Which of 12 films that contain copper has a work function of 5.2 eV within 0.1 eV? Candidates are calculated one at a time with PBE in VASP. Mean nearest-neighbour distance for each candidate, from earlier calculations:

```
candidate       crystal structure                    film  mean nearest-neighbour distance (Å)
CoCu2(110)               fluorite                   5.9 Å                                2.364
AlInCu(110)          half-Heusler                   4.3 Å                                2.596
MnCuSe2(11-20)               R-3m                   3.7 Å                                2.326
ZrInCuBi(100)              P4/nmm                   8.4 Å                                2.787
Co3Cu(111)             Cu3Au type                   4.1 Å                                2.400
Cu2As(100)                 P4/nmm                   9.6 Å                                2.445
Al2CuAg(11-20)                R3m                   4.3 Å                                2.538
Al2Cu(110)                      –  8 Å, Al at the surface                                2.517
Zr4CuHg(101)               P4/mmm                  12.4 Å                                2.956
AlCu(10-10)                  R-3m                   6.4 Å                                2.508
NiCu2Sn(100)                 Ama2                   8.6 Å                                2.589
Cu6Pt(100)                   C2/m                   8.6 Å                                2.526
```

Guide for films that contain copper: a larger mean nearest-neighbour distance mostly means a smaller work function, according to earlier results. The search starts with CoCu2(110), which gives 4.6 eV. The result is below the target, so the next candidate has a smaller mean nearest-neighbour distance: MnCuSe2(11-20), at 2.326 Å. It gives 5.3 eV. This crystal is the one sought. The search is complete.